**Screening films with (010) faces to match a target band gap**

Which of 9 films with (010) faces had a band gap of 0.48 eV, within 0.10 eV? To find out, we calculated the band gap of one candidate at a time, using r2SCAN in the unnamed plane-wave code. Earlier calculations had given us the mean nearest-neighbour distance for each candidate. The table below lists them.

```
candidate        crystal structure    film  mean nearest-neighbour distance (Å)
In3Sb2As(010)                 Imm2  20.7 Å                                2.712
ZnCdO2(010)                 Pmn2_1   6.1 Å                                1.935
MgAl5(010)                    C2/m   4.4 Å                                2.800
SnPb4Te2S3(010)               I4mm   6.2 Å                                2.776
SrN6(010)                     Fddd   8.6 Å                                1.377
TiO2(010)                     Pbca   9.3 Å                                1.845
WP2(010)                    Cmc2_1  16.7 Å                                2.274
OsP2(010)                     Pnnm  14.7 Å                                2.259
Na5LiC6(010)                  Imm2  18.2 Å                                1.882
```

Our choice was guided by earlier results for films with (010) faces. In those, a larger mean nearest-neighbour distance had mostly come with a smaller band gap. The first candidate was OsP2(010), and its band gap came out as 0.73 eV. Since the value was too high, the next candidate needed a larger mean nearest-neighbour distance. We took In3Sb2As(010) (2.712 Å), which gave 0.41 eV. Its result fell within the tolerance of the target, and we ended the search after two runs.